**The effective electron mass of crystals that contain oxygen and the search for a given value**

The question was which of 14 crystals that contain oxygen has an effective electron mass of 0.552 mₑ, within 0.020 mₑ. The effective electron mass had to be calculated with PBE+D3(BJ) in CP2K 2026.2 for one candidate at a time. All structures had first been relaxed with PBE, and the calculations were made on those.

For each candidate, the minimum direct gap has been calculated previously and is given in the following table.

| candidate | minimum direct gap (eV) |
|---|---|
| Ga2CdO4 (spinel) | 1.677 |
| Ga2Cd3SnO8 (Cm) | 0.375 |
| In2CdO4 (spinel) | 0.962 |
| AlGaO3 (Cm) | 3.053 |
| LaLuAl2O6 (Pmma) | 4.285 |
| BaSr2MgGe2O8 (P-3m1) | 3.662 |
| LuGa3O6 (Cm) | 2.067 |
| AlInO3 (R3c) | 2.253 |
| Na7AgB4O10 (P1) | 2.725 |
| Zn3GaInO6 (R3m) | 0.938 |
| Li2Al3AgO6 (C2/m) | 2.724 |
| Na7LiB4O10 (P1) | 3.724 |
| Ca2MgZn3O6 (R3) | 1.718 |
| SrSn2PbO6 (Amm2) | 1.947 |

The search was guided by a trend seen in earlier results for crystals that contain oxygen, namely that a larger minimum direct gap mostly comes with a larger effective electron mass.

The search began with BaSr2MgGe2O8, which gave 0.376 mₑ. The result being too low, the next candidate was LaLuAl2O6, which has a larger minimum direct gap (4.285 eV). It gave 0.698 mₑ. A straight line through the last two results puts the target at a minimum direct gap of about 4.003 eV. Of the candidates left, Na7LiB4O10 comes nearest, at 3.724 eV, and it gave 0.539 mₑ. This crystal is therefore the one sought, found after three runs.